To establish the strain along a shortest lattice vector under uniaxial stress at which the electron affinity of Sb2S3 (single layer) equaled 5.265 eV to within 0.010 eV, a series of PBE calculations was run in ABINIT. Only the settings -1.6, -0.8, 0, +0.8 and +1.6 % were available for the calculations.

The starting point was 0 %, with a result of 5.200 eV. As the value lay below the target and its dependence on the setting was not yet known, a second point at +0.8 % was calculated. It gave 5.246 eV. Since the last change was in the correct direction but too small, we continued to +1.6 % and obtained 5.295 eV. No setting satisfied the tolerance. The target of 5.265 eV fell between the results for +0.8 % and +1.6 %, which are neighbours among the available settings. +0.8 % gave the nearest value, 5.246 eV. A straight-line interpolation between the two results reached the target at about +1.11 %.